# Computational search for a given gap between filled and empty levels in point defects in crystals that contain tantalum

The gap between filled and empty levels of 12 point defects in crystals that contain tantalum is computed candidate by candidate at the r2SCAN+D3(BJ) level in the unnamed plane-wave code until a value of 3.436 eV within 0.100 eV is obtained. Values of the change in volume per atom from earlier calculations are given below for all candidates.

| candidate | crystal structure | defect | change in volume (%) |
|---|---|---|---|
| YTaO4 | P2/c | 12.5% Se | 17.53 |
| Ba3SrTa2O9 | P6_3/m | S-doped, cell of 30 atoms | 1.80 |
| LiTaO3 | R3c | Cd-doped, cell of 40 atoms | 3.36 |
| CaTa4O11 | P6_322 | Hf-doped, cell of 32 atoms | 1.91 |
| ScTaO4 | P2/c | 12.5% Hf | 0.84 |
| Li7TaO6 | R3 | Se-doped, cell of 56 atoms | 4.36 |
| TaBiO4 | P-1 | P-doped, cell of 24 atoms | 5.30 |
| TaGaO4 | P2/c | 6.25% S | 4.64 |
| Ba2LaTaO6 | R-3 | Ti-doped, cell of 40 atoms | -0.94 |
| MgTa2O6 | Pmn2_1 | P-doped, cell of 36 atoms | 2.13 |
| Ta2VO6 | P4_2/mnm | S-doped, cell of 36 atoms | 2.78 |
| Ba2ScTaO6 | P4/mmm | N-doped, cell of 40 atoms | 0.45 |

The choice of candidates is guided by earlier results for point defects in crystals that contain tantalum, in which those with a larger change in volume per atom mostly show a larger gap between filled and empty levels.

Calculation of the first candidate, P-doped MgTa2O6, gives 0.964 eV.

The value falls short of the target, so a candidate with a larger change in volume per atom is chosen. For P-doped TaBiO4 (5.30 %), 1.143 eV is obtained.

The result lies below the target, and the next candidate is therefore YTaO4 with 12.5% Se, whose change in volume per atom is larger at 17.53 %. A value of 3.376 eV is obtained.

With this value, the target of 3.436 eV is reached, and this crystal was taken as the answer after three runs.